The task is to find the biaxial strain in the (001) plane at which the density of YNiBi (half-Heusler) reaches 9.130 g/cm³, within 0.040 g/cm³. Calculations with r2SCAN+rVV10 in the unnamed plane-wave code answer this. Calculations are available only at -3, -1.5, 0, +1.5 and +3 %.

The starting point is 0 %. There the value is 8.946 g/cm³.

A result that is too low calls for a change of setting. The change is chosen because stretching a crystal usually lowers its density. −3 % is taken next. It yields 9.369 g/cm³.

By a straight line through the last two results, the target lies at about −1.3 %. Of the available settings, −1.5 % is nearest. It yields 9.156 g/cm³.

The tolerance is met. The search took three runs in total.

The runs described above are listed below in the order in which they were made.

| strain (%) | density (g/cm³) |
|---|---|
| 0 | 8.946 |
| −3 | 9.369 |
| −1.5 | 9.156 |